## Locating a chosen elastic constant C12 among crystals that contain oxygen

Among 12 crystals that contain oxygen, we look for one whose elastic constant C12 comes to 47 GPa, allowing 5 GPa. The elastic constant C12 is obtained with AM05 in VASP 6.6.1, candidate by candidate.

For every candidate the volume per atom is already known from earlier calculations. The table below collects these values.

```
candidate         structure  volume per atom (Å³)
Rb2O           antifluorite                  25.9
SiO2                 P3_221                  13.4
ZnWPb2O6              Fm-3m                  12.6
ScGaCu2O4             P-3m1                  11.8
GaInCu2O4             P-3m1                  12.3
WO3               ReO3 type                  13.8
LaO               rock salt                  16.5
BaTiO3     cubic perovskite                  12.7
SrPbO3     cubic perovskite                  15.5
Mg2ZrTiO6            P4/mmm                  12.3
BaZrO3     cubic perovskite                  14.8
BaSnO3     cubic perovskite                  14.2
```

Earlier results for crystals that contain oxygen show that those with a larger volume per atom mostly have a lower elastic constant C12. This trend guides the choice of candidates. We begin with Rb2O, which gives 7 GPa. Below the target as it is, this result calls for a crystal with a smaller volume per atom. The choice falls on SrPbO3, with 15.5 Å³, which gives 50 GPa. With 50 GPa, SrPbO3 reaches the target of 47 GPa within the tolerance. The search took two runs.